# Selecting from crystals that contain sodium by density

Which of 11 crystals that contain sodium has a density of 5.7 g/cm³, within 0.4 g/cm³? We calculate the density with PBE in the unnamed plane-wave code, one candidate at a time.

The following list shows the mean atomic mass, known for all candidates.

```
candidate            mean atomic mass (u)
NaIrRe4 (F-43m)                     160.0
NaTiPt2 (P4/mmm)                    115.3
NaAg2I3 (P6/mmm)                    103.2
Na2C (I4/mmm)                        19.3
Na2Hf (cubic Laves)                  74.8
Na2Ru (R3m)                          49.0
Na2Sr (I4/mmm)                       44.5
Na2Bi (P6/mmm)                       85.0
Na2Ta (P6/mmm)                       75.6
Na2N (I4/mcm)                        20.0
NaMg2Si2 (Cmmm)                      25.6
```

The choice follows a trend seen in earlier results for crystals that contain sodium. Those with a higher mean atomic mass mostly have a higher density. For NaTiPt2, the first candidate, the calculation gives 11.0 g/cm³. The result exceeds the target. We move to a lower mean atomic mass and pick Na2Hf (74.8 u), which gives 4.9 g/cm³. The linear estimate from the last two results is a mean atomic mass of about 80.1 u. The nearest remaining candidate is Na2Ta, at 75.6 u, which gives 5.8 g/cm³. The candidate Na2Ta meets the target with 5.8 g/cm³, after three runs.